The goal is a formation energy of -0.7302 eV/atom, to within 0.0700 eV/atom, among 13 crystals that contain tantalum. Candidates are calculated one after another with PBEsol in Quantum ESPRESSO 7.5.

Previous calculations provide the volume per atom for each candidate, shown in the table.

```
candidate         volume per atom (Å³)
TaNbAl6 (P4/mmm)                  15.6
TaWMo3P5 (P3m1)                   14.4
Ta2Pt6Si (P-6)                    15.3
Ca2LaTaO6 (C2/m)                  14.0
Ta7Co6 (R-3m)                     13.8
TaNbB2 (Amm2)                     11.1
TaNb3C4 (Pm-3m)                   11.0
Ta6WSi7 (C2/m)                    15.7
K3TaSb2O9 (Cmmm)                  12.6
TaNb2N5 (Cmc2_1)                  12.7
HfTa2C3 (Cmcm)                    11.3
TaPdSi (Pnma)                     14.7
TaAsSe4 (Cmmm)                    24.0
```

Guide for the choice: in earlier results for crystals that contain tantalum, the formation energy was mostly higher where the volume per atom was larger. The calculation for TaNb2N5, the first candidate, yields -1.0666 eV/atom. The value falls short of the target, so the next candidate has a larger volume per atom. Ca2LaTaO6, at 14.0 Å³, gives -3.1602 eV/atom. Against the rule of thumb, the value for Ca2LaTaO6 is further from the target. The volume per atom is clearly not the whole story. Since that is too low, TaAsSe4, with a larger volume per atom of 24.0 Å³, is next. Result: -0.2442 eV/atom. The value exceeds the target, so the next candidate has a smaller volume per atom. Ta6WSi7, at 15.7 Å³, gives -0.1576 eV/atom. The result for Ta6WSi7 moved away from the target, against the rule of thumb, so the volume per atom is not all that matters. Since that is too high, TaPdSi, with a smaller volume per atom of 14.7 Å³, is next. Result: -0.6768 eV/atom. It meets the target -0.7302 eV/atom, and the search ends with this crystal.